Target: electron affinity of 3.6 eV (tolerance 0.1 eV). Candidates: 14 films with (100) faces that contain nitrogen. Method: PBEsol, the unnamed code, one candidate per run.

For each candidate, the mean nearest-neighbour distance from earlier calculations is listed below.

```
candidate       crystal structure                    film  mean nearest-neighbour distance (Å)
SiGeN2O(100)                 P2_1                   9.6 Å                                 1.68
Sc2GaN3(100)               Cmc2_1                  10.7 Å                                 2.00
ZnAlNO(100)                Pca2_1                  11.0 Å                                 1.83
SiGeSnN4(100)              P2_1/m                  14.2 Å                                 1.80
Sc5AlN6(100)                 C2/m                  13.2 Å                                 2.14
MgGa2SiN4(100)              I-42m                   9.1 Å                                 1.82
Cs2NF(100)                      –  7 Å, Cs at the surface                                 2.55
MgGeN2(100)                Pna2_1                   8.3 Å                                 1.85
Ga5AsP3N(100)                Imm2                   3.8 Å                                 2.18
NaScZn4N4(100)               P2/m                  11.5 Å                                 2.04
Sc4AlN5(100)                 I4/m                  13.9 Å                                 2.09
Al2GaInN4(100)                I-4                   9.1 Å                                 1.87
Hf2N2O(100)                  C2/m                  17.8 Å                                 2.09
Mg2SiSnN4(100)                I-4                   4.7 Å                                 1.90
```

Earlier results for films with (100) faces that contain nitrogen show that those with a larger mean nearest-neighbour distance mostly have a smaller electron affinity. This guides the choice of candidates.

1. The first candidate is ZnAlNO(100). Its electron affinity is 3.9 eV.
2. Since the value is above the target, Mg2SiSnN4(100) is chosen for its larger mean nearest-neighbour distance (1.90 Å). Result: 3.6 eV.

This crystal is the one that was looked for.